The aim was to find the pressure at which the mean nearest-neighbour distance of TiNi2RuSi8 (P2/m) reached 2.313 Å, within 0.001 Å. This was done with PBEsol calculations in VASP 6.6.1. The calculations were restricted to the settings 0, 2, 4 and 6 GPa, and no other values were accessible.

Starting at 2 GPa, the first result was 2.330 Å. The value so far was too high. Since pressure usually brings the atoms closer together, the next run used 4 GPa, which gave 2.322 Å.

A linear estimate from the last two runs put the target at about 6.2 GPa, so the next run was made at the nearest available setting, 6 GPa. It gave 2.313 Å. The result lay within the tolerance of the target, so the search for 2.313 Å was complete after three runs.

Each run described above appears in the table below, ordered by when it was made.

```
pressure (GPa)  mean nearest-neighbour distance (Å)
2                                             2.330
4                                             2.322
6                                             2.313
```